Here the target is a density of 3.88 g/cm³, within 0.60 g/cm³. There are 14 crystals of two elements to choose from. We work through them one at a time with MACE-MPA-0 in MACE 0.3.16. The mean atomic mass of each candidate is known in advance. Here it is.

| candidate | structure | mean atomic mass (u) |
|---|---|---|
| NbC | zinc blende | 52.5 |
| FePd | CsCl type | 81.1 |
| LiC | I4_1/acd | 9.5 |
| SrSi2 | I4_1/amd | 47.9 |
| W2C | Pnnm | 126.6 |
| Si3C2 | Cm | 21.7 |
| InP | rock salt | 72.9 |
| Hf3O8 | Cmmm | 60.3 |
| Rb2Se | antifluorite | 83.3 |
| CsHg2 | cubic Laves | 178.0 |
| TaW2 | Fmmm | 182.9 |
| GaPt3 | Cu3Au type | 163.7 |
| TaAu | P4/nmm | 189.0 |
| MnFe3 | P-6m2 | 55.6 |

Among crystals of two elements, a higher mean atomic mass mostly goes with a higher density. We use this to choose the next candidate. TaAu comes first. Its density is 17.79 g/cm³. Too high. The next candidate should have a lower mean atomic mass. We take SrSi2 (47.9 u), which gives 3.51 g/cm³. This is the crystal we were looking for.